## Setting the density of Pt5Te3Se6S (P3m1) by adjusting the biaxial strain in the (0001) plane

Target: a density of 9.410 g/cm³ for Pt5Te3Se6S (P3m1), within 0.010 g/cm³. The biaxial strain in the (0001) plane is varied in r2SCAN+D3(BJ) runs with VASP. Calculations can be done at -1, -0.5, 0, +0.5 and +1 % and at no other settings.

The first run, at 0 %, gives 9.444 g/cm³. Too high. One run gives no direction, so the second is at +1 %, giving 9.570 g/cm³. A straight line through the two latest runs hits the target at about -0.27 %. At -0.5 %, the nearest available setting, the result is 9.410 g/cm³. That is close enough to the target of 9.410 g/cm³, and the search stops after three runs.